At which pressure does the volume per atom of Cu7Ag (P-6m2) reach 12.481 Å³, within 0.050 Å³? This is answered with PBEsol calculations in VASP 6.6.1. Only the following settings can be run: 0, 3, 6, 9 and 12 GPa.

At 0 GPa the result is 13.266 Å³. So far the result is too high. From physics we know that pressure lowers the volume per atom. Following that, the next run is at 3 GPa, which gives 12.980 Å³. A linear estimate through the two latest runs points to about 8.2 GPa. Taking the nearest setting, 9 GPa, we obtain 12.499 Å³. Since this lies within the tolerance, the setting is accepted and the search ends.